The task is to find the biaxial strain in the (100) plane at which Ti7NiSi8 (Cm) has a volume per atom of 14.628 Å³, to within 0.020 Å³. The calculations use MACE-MPA-0 in MACE. Only the following settings are available for runs: -0.8, 0, +0.8 and +1.6 %.

The run at 0 % comes first and gives 14.489 Å³.

Because stretching a crystal usually gives it more volume, a result that is too low points toward +1.6 %. Running at +1.6 %, we obtain 14.752 Å³.

A straight line through the last two runs reaches the target at about +0.85 %. The nearest available setting is +0.8 %, which gives 14.620 Å³.

Since this is within the tolerance, the search is finished after three runs.